We search 8 crystals of space group I4/mmm that contain oxygen for a density of 9.190 g/cm³, within 0.100 g/cm³. One candidate is calculated at a time, with PBE in VASP.

The mean atomic mass is already known for each candidate:

```
candidate     mean atomic mass (u)
Ce2TeO2                      87.97
K2La2Hf3O10                  61.85
Ba4SrO5                      71.69
Sr2RuO4                      48.62
RbKLa2Sn4O12                 53.46
Li2MgSb2O7                   32.81
TiHg2O4                      73.29
Bi2TeO2                     115.51
```

Among crystals of space group I4/mmm that contain oxygen, a higher mean atomic mass mostly goes with a higher density. Earlier results show this, and the search uses it.

The first candidate is K2La2Hf3O10. Its density comes out as 6.732 g/cm³. The result is below the target. Next is Ce2TeO2, whose mean atomic mass is higher, at 87.97 u. It gives 6.929 g/cm³. Too low. We pick a candidate with a higher mean atomic mass, Bi2TeO2 (115.51 u). The result is 9.203 g/cm³. This is the one that was looked for. The search stops after three runs.